Solving for the pressure at which Zn2Al3InO8 (R-3m) reaches a target band gap

The question is at which pressure the band gap of Zn2Al3InO8 (R-3m) reaches 2.71 eV. A tolerance of 0.01 eV is allowed. Calculations with WC in Quantum ESPRESSO 7.5 answer it. A separate relaxation with r2SCAN gave the crystal structures. We can run the calculation at 0, 4, 8 and 12 GPa, and at no other setting.

First run: at 8 GPa, the value is 2.90 eV.

This is too high. One run does not show which way to go. A second run at 0 GPa gives 2.70 eV. That lies within the tolerance. The search took two runs.